This section looks at the mean nearest-neighbour distance of Ga2SbP (R3m). We look for the biaxial strain in the (0001) plane where it equals 2.413 Å, within 0.001 Å. All runs use revTPSS in VASP 6.6.1. The runs are limited to -3, -2, -1 and 0 %.

The first run is at -1 %. It gives 2.431 Å. The result was too high, so the setting had to change. From physics, stretching a crystal usually moves its atoms apart. This points to -3 %, which gave 2.412 Å. This is within the tolerance of the target, so the search ends. To reach exactly 2.413 Å, interpolation between the runs suggests a setting of about -2.89 %.